**Tuning the mean nearest-neighbour distance of TiSnS4 (P-3m1) through the biaxial strain in the (0001) plane**

For TiSnS4 (P-3m1), where does the mean nearest-neighbour distance hit 2.5180 Å, to within 0.0020 Å, as we vary the biaxial strain in the (0001) plane? We find out with PBE+D3(BJ) in VASP. We're limited here, because the only settings available for a run are -2.4, -1.2, 0, +1.2 and +2.4 %.

First we try 0 %. That gives 2.4974 Å. The value so far is too low, and since stretching a crystal usually moves its atoms apart, the next setting to try is +1.2 %, which gives 2.5079 Å. From the last two runs, a straight line suggests about +2.4 %. So +2.4 % is next, being the nearest we have, and it comes out at 2.5186 Å. That is within the tolerance of the target, so the search stops here.